At which biaxial strain in the (100) plane does the mean nearest-neighbour distance of NiPtIr2Si4 (Pm) reach 2.3647 Å, to within 0.0020 Å? Calculations with PBEsol in CP2K 2026.2 answer this. No setting other than -3, -2, -1 and 0 % can be run.

The search begins at 0 %, which gives 2.3786 Å.
−2 % is tried next because the value so far is too high and stretching a crystal usually moves its atoms apart. The result is 2.3613 Å.
With the target between the results at −2 % and 0 %, the run at −1 % comes next and gives 2.3696 Å.
No setting meets the tolerance. The target of 2.3647 Å lies between the results for −2 % and −1 %, which are neighbouring settings, but neither is close enough. The nearer is −2 %, at 2.3613 Å. A straight line between the two results reaches 2.3647 Å at about −1.6 %.